# Finding the share of In replaced by Sc that gives InN (rock salt) a target longitudinal speed of sound

We look for the share of In replaced by Sc that brings the longitudinal speed of sound of InN (rock salt) to 9.40 km/s, with a tolerance of 0.30 km/s. Each run uses r2SCAN in VASP. For this task, you pick your runs from 0, 25, 50, 75 and 100 % and from nothing else.

Run one uses 0 % and returns 6.26 km/s.

The first value is too low, and the setting behind it already lies at the edge of the range. The remaining candidates all lie on one side, and 50 % comes next. It yields 7.56 km/s.

The value moved toward the target but did not reach it. You continue to 75 % and get 8.60 km/s.

From a linear estimate, the target lies at about 94 %. You run the nearest setting, 100 %, which gives 10.10 km/s.

None of the available settings works. The results for 75 % and 100 % enclose the target of 9.40 km/s, and both lie outside the tolerance. Of the two, 100 % comes closest with 10.10 km/s. A linear estimate places the target at about 88 %.

The table below lists every run described above, in the order in which they were made.

```
share replaced (%),longitudinal speed of sound (km/s)
0,6.26
50,7.56
75,8.60
100,10.10
```